Which biaxial strain in the (0001) plane brings the volume per atom of Zr2Hf3Se10 (P-3m1) to 24.648 Å³, within 0.040 Å³, can be answered with PBE+D3(BJ) calculations in the unnamed code, and that is what was done here. The calculations can only be done at -0.5, 0, +0.5 and +1 %, not at values in between.

The search begins at -0.5 %, which gives 24.132 Å³. Because stretching a crystal usually gives it more volume, a result that is too low points toward +0.5 %. Running that setting gives 24.525 Å³.

A straight line through the last two runs reaches the target at about +0.81 %. The nearest available setting is +1 %, which gives 24.720 Å³. The search ends without a match. Between +0.5 % and +1 %, two adjacent settings, the result passes through 24.648 Å³, but neither falls within the tolerance. The nearer of the two is +1 %, giving 24.720 Å³, and a linear estimate places the target near +0.82 %.